# Which of the single layers that contain selenium has the wanted electron affinity

We look for a crystal among 14 single layers that contain selenium with an electron affinity of 3.815 eV. A result within 0.070 eV counts. Each candidate is calculated on its own with r2SCAN+D3(BJ) in VASP 6.6.1. Earlier calculations give the band gap for each candidate. They are listed in the table below.

```
candidate    band gap (eV)
In6Te2Se3S             1.9
Nb3ReSe8               0.3
BiSb3Te4Se2            0.9
AlIn2Se3               2.4
TiSn2Se6               0.3
W2MoSe2S4              1.8
GeSn3Se8               0.7
PtSe2                  1.6
SnSe2                  1.1
WSe2                   1.7
Sb6Te7Se2              0.9
Pt2SnSe4S2             1.9
ZrHfSe3S               0.9
Hf2Sn2Se5S3            1.2
```

The choice was guided by earlier results for single layers that contain selenium. In that group, those with a larger band gap mostly have a smaller electron affinity. Our first candidate is BiSb3Te4Se2, with a calculated electron affinity of 4.279 eV. The result is above the target. The next candidate should have a larger band gap. We choose Hf2Sn2Se5S3, at 1.2 eV. It gives 5.128 eV. With Hf2Sn2Se5S3, we got further from the target. This does not fit the rule of thumb. The band gap is only part of the story. The search continues. Since the result is too high, we look for a larger band gap. AlIn2Se3 has 2.4 eV. Its result is 3.790 eV. AlIn2Se3 gives 3.790 eV, which is close enough to 3.815 eV. The search is finished after three runs.